# Search for a given transverse speed of sound among crystals that contain hafnium

Calculations with r2SCAN in VASP 6.6.1, done one candidate at a time, are used to find which of 10 crystals that contain hafnium has a transverse speed of sound of 3.36 km/s within 0.07 km/s.

The table lists the mean nearest-neighbour distance for each candidate, known from earlier calculations.

```
candidate              mean nearest-neighbour distance (Å)
HfCu (CsCl type)                                      2.78
Mg4HfSiO8 (F-43m)                                     1.87
HfNF (half-Heusler)                                   2.22
HfIr3 (Cu3Au type)                                    2.79
HfPtGe (half-Heusler)                                 2.65
ZrHfCN (P4/mmm)                                       2.30
HfTaSi2 (P4/mmm)                                      2.61
Zr3HfO8 (I-42m)                                       2.06
Hf3TaC4 (Pm-3m)                                       2.29
Ba2HfTiO6 (P4mm)                                      2.15
```

In earlier results for crystals that contain hafnium, crystals whose mean nearest-neighbour distance is larger mostly had a lower transverse speed of sound. The search follows this rule within the family.

1. Starting with ZrHfCN gives 4.46 km/s.
2. Since the result exceeds the target, HfCu follows, its mean nearest-neighbour distance being larger at 2.78 Å. The result is 1.26 km/s.
3. The value is below the target. A candidate with a smaller mean nearest-neighbour distance, HfTaSi2 at 2.61 Å, gives 2.62 km/s.

For a target of 3.36 km/s, the results and the search rule narrow the mean nearest-neighbour distance to the range from 2.30 Å to 2.61 Å. No remaining candidate lies in that range. The nearest value found belongs to HfTaSi2: 2.62 km/s.